Setting the mean nearest-neighbour distance of TiMo (Cmmm) through the biaxial strain in the (001) plane

Take TiMo (Cmmm). We change its biaxial strain in the (001) plane until the mean nearest-neighbour distance is 2.677 Å, within 0.001 Å. The calculations are PBE, done in Quantum ESPRESSO. The catch is that runs exist for -1, -0.5, 0, +0.5 and +1 % and for nothing in between.

We start at 0 %. The result is 2.673 Å. The value is below the target. We do not yet know the direction, so the next run is at +0.5 %. That gives 2.669 Å. From a straight line through the last two runs, the target sits at roughly −0.50 %. Running at −0.5 %, the closest option, gives 2.678 Å. This is close enough to 2.677 Å. We are done, after three runs.